The aim is to find the pressure at which the lattice parameter c of Ti3Cu5Mo2 (P3m1) comes to 22.01 Å, within 0.03 Å, using PET-OMat-S calculations in UPET. The accessible settings are limited to 0, 5, 10 and 15 GPa, and no intermediate values can be run.

Starting at 0 GPa, the result is 22.42 Å. At this stage the value is too high. Given that pressure usually shortens the lattice parameters, 10 GPa is the setting to try next, and it gives 21.99 Å. This is within the tolerance of the target, and the search ends. Between the runs, interpolation puts the point of exactly 22.01 Å at about 9.53 GPa.